Si5GeN8 (Pm): the biaxial strain in the (010) plane that gives an effective hole mass of 1.046 mₑ within 0.005 mₑ is sought. Each run uses MS2 in VASP 6.6.1. These calculations start from structures relaxed with r2SCAN. The available settings are -3, -2, -1 and 0 %, and no others can be run.

At 0 % the result is 1.093 mₑ. Too high on the first run, which already used an extreme setting. The search can only continue on the opposite side. -2 % gives 1.021 mₑ. A straight line through the last two runs reaches the target near -1.3 %. Nearest available setting -1 % gives 1.049 mₑ. This is within tolerance of the target, so the search ends.